At what share of O replaced by S does the formation energy of HfSnO4 (P-42_1m) reach −1.959 eV/atom, within 0.090 eV/atom? We answer this with SevenNet-l3i5 calculations in SevenNet. Runs are limited to 0, 25, 62.5, 75 and 100 %, and no intermediate settings are available.

The initial calculation at 0 % yields −2.565 eV/atom.

A value that is too low at the outermost setting leaves only one direction for the search. The next run therefore used 25 %, and the value obtained was −2.020 eV/atom.

The deviation from the target is now within the tolerance. In all, two runs were made.